At what strain along [100] under uniaxial stress would the volume per atom of Cs2SnPbBr6 (P4/mmm) reach 42.73 Å³, within 0.03 Å³? Calculations with CHGNet 0.3.0 in the chgnet package were used to find out. Only a fixed set of settings was available for the simulations: 0, +1.2, +2.4 and +3.6 %.

Starting at +3.6 %, the calculation returned 43.36 Å³.

With the current value too high, the search drew on a basic fact: stretching a crystal usually gives it more volume. Following it, the next run was made at +2.4 % and gave 43.14 Å³.

A linear estimate from the last two runs put the target near +0.2 %, so the run was made at 0 %, the closest setting available. It gave 42.74 Å³.

This result fell within the tolerance, so no further runs were needed. In all, the search took three runs.